To find a crystal among 11 crystals that contain gallium whose band gap equals 2.87 eV within 0.10 eV, we calculated the band gap candidate by candidate using SCAN in VASP. Structural relaxation had been carried out separately with PBEsol before the properties were computed. The known values of the mean atomic mass for the candidates are collected in the following table.

```
candidate,mean atomic mass (u)
AlGaS3 (Cm),38.6
GaAuO3 (C2/c),62.9
Ga6PN5 (Cm),43.3
LuAlGa2O6 (Cm),43.7
AlGa2InO6 (P-3m1),37.7
Ga3Sb2As (I-4m2),87.9
Ga2InBP4 (Pm),48.6
GaP (zinc blende),50.3
Sc2GaInO6 (P-6m2),37.0
AlGaAsP (Pm),50.7
GaInSbAs (Pmm2),95.3
```

Among crystals that contain gallium, earlier results indicate that a higher mean atomic mass is mostly accompanied by a smaller band gap. This relation was used to select the next candidate. The first candidate, GaP, gives a band gap of 1.81 eV. This is below the target, so we turned to a crystal with a lower mean atomic mass, namely Sc2GaInO6 (37.0 u), which gives 2.88 eV. This candidate is accordingly the crystal in question, which brought the search to an end.